The question is at which biaxial strain in the (001) plane the volume per atom of Ge2BiSbTe5 (Cm) reaches 30.1 Å³, within 0.1 Å³. Calculations with PBEsol in GPAW 26.7.0 answer it. Values can be obtained at -0.8, 0, +0.8 and +1.6 %, but not in between.

The first setting is +0.8 %. It gives 30.8 Å³. So far the value is too high. It is known that stretching a crystal usually gives it more volume. The search therefore moves to -0.8 %, which gives 30.1 Å³. With this, the target is reached. Two runs were needed in total.